Calculations with PET-OMat-S+D3(BJ) in UPET are used to determine the biaxial strain in the (10-10) plane at which Zn2BeS3 (P3m1) has a volume per atom of 18.04 Å³, to within 0.03 Å³. No settings other than 0, +1, +2 and +3 % were considered in the runs.

The first run, at +1 %, gives 17.81 Å³. The current value is too low, and the physics offers a clear guide here: stretching a crystal usually gives it more volume. Following this, the search turns to +2 %, where the value is 18.02 Å³. With the result now inside the tolerance, the search ends. It required two runs in all.